Among 10 crystals that contain oxygen, a crystal is sought with an effective electron mass of 2.171 mₑ, within a tolerance of 0.030 mₑ. The effective electron mass of each candidate is calculated in turn with BEEF-vdW, using VASP 6.6.1. The candidates, together with their band gaps from earlier calculations, are listed below.

```
candidate                 band gap (eV)
YGaO3 (cubic perovskite)            2.8
LuBiO4 (I4_1/a)                     0.6
BaBiAsO6 (P312)                     1.5
Y2CuAgO4 (P-3m1)                    1.9
HfGe2SnO8 (I-4)                     2.1
LuNbO4 (I4_1/a)                     3.8
ScAuO2 (R-3m)                       1.8
CO2 (Pnma)                          6.5
ScTaPb2O6 (Fm-3m)                   2.7
Sr2PbO4 (I4/mmm)                    1.2
```

Previous results for crystals that contain oxygen indicate that the effective electron mass is mostly larger where the band gap is larger. This relation informs the selection. The search begins with ScAuO2, whose effective electron mass is calculated to be 0.619 mₑ. This result is too low, so a crystal with a larger band gap is taken next: LuNbO4, with a band gap of 3.8 eV. It gives 2.175 mₑ. Accordingly, this is the crystal that was looked for, and no further candidates need be examined.